The task is to find which of 9 crystals that contain selenium has a Fermi velocity of 3.55 ×10⁵ m/s, within 0.20 ×10⁵ m/s. For this, the Fermi velocity of one candidate after another is calculated with PBE, using Quantum ESPRESSO. The table below gives the mean nearest-neighbour distance for each candidate, as obtained in earlier calculations.

```
candidate	mean nearest-neighbour distance (Å)
AgSnTeSe (R3m)	2.905
CrSe (wurtzite)	2.514
InAuSe2 (P3m1)	2.612
Fe2TeSe (P-6m2)	2.518
LiSnTeSe (R3m)	2.862
CdNiSe2 (R3m)	2.435
GaSe (rock salt)	2.766
CrSe (NiAs type)	2.666
LuSe (rock salt)	2.807
```

From earlier results it is known that, for crystals that contain selenium, the Fermi velocity is mostly higher when the mean nearest-neighbour distance is larger. This rule, which is limited to crystals that contain selenium, is followed here.

First, CrSe (wurtzite) is calculated, and a value of 3.02 ×10⁵ m/s is found.

This result is too low, so a crystal with a larger mean nearest-neighbour distance is chosen next: Fe2TeSe, whose mean nearest-neighbour distance is 2.518 Å. It gives 2.84 ×10⁵ m/s.

The result for Fe2TeSe has moved away from the target, against the rule of thumb. So mean nearest-neighbour distance is not all that counts, and the search is continued. A larger mean nearest-neighbour distance should bring the value up, so InAuSe2 is chosen, with 2.612 Å. Its result is 3.20 ×10⁵ m/s.

The next candidate is chosen with a straight line through the last two results, which meets the target at a mean nearest-neighbour distance of about 2.703 Å. This is closest to CrSe (NiAs type) (2.666 Å), which gives 3.42 ×10⁵ m/s.

This result lies within the tolerance, and the search among the crystals is stopped here after four runs.